This search looks for the share of Te replaced by S that brings the lattice parameter a of AgInTe2 (I-42d) to 6.17 Å, to within 0.06 Å, using PBEsol in SIESTA. Because runs can only be performed at 0, 25, 75 and 100 %, the question comes down to choosing among these settings.

A first calculation at 0 % yields 6.47 Å. The search began at the edge of the range, where the result turned out too high. That narrowed the options to settings on one side only, and the following run, with 75 %, gives 5.99 Å. Fitting a straight line to the last two points puts the target near 47 %. At 25 %, the nearest setting available, the result is 6.31 Å. No available setting delivers the target of 6.17 Å within the tolerance. It lies between the results of the neighbouring settings 25 % and 75 %, of which 25 % is closer at 6.31 Å. Drawing a straight line between those two results suggests the target would be met at around 47 %.

The table below lists every run described above, in the order in which it was carried out.

| share replaced (%) | a (Å) |
|---|---|
| 0 | 6.47 |
| 75 | 5.99 |
| 25 | 6.31 |